## Tuning the mean nearest-neighbour distance of TaWS4 (P-6m2) by varying the biaxial strain in the (0001) plane

For TaWS4 (P-6m2), which biaxial strain in the (0001) plane gives a mean nearest-neighbour distance of 2.4461 Å, to within 0.0020 Å? Calculations with PBE+D3(BJ), run in VASP, will tell us. The set of available settings is limited to -1.5, 0, +1.5 and +3 %.

Starting at 0 %, we obtain 2.4358 Å. At this stage the value is too low. We know that stretching a crystal usually moves its atoms apart, so we move to +3 % and obtain 2.4589 Å.

From a straight line through the two most recent points, the target lies near +1.3 %. At +1.5 %, the nearest available setting, the result is 2.4470 Å. This is within the tolerance, so the search stops here.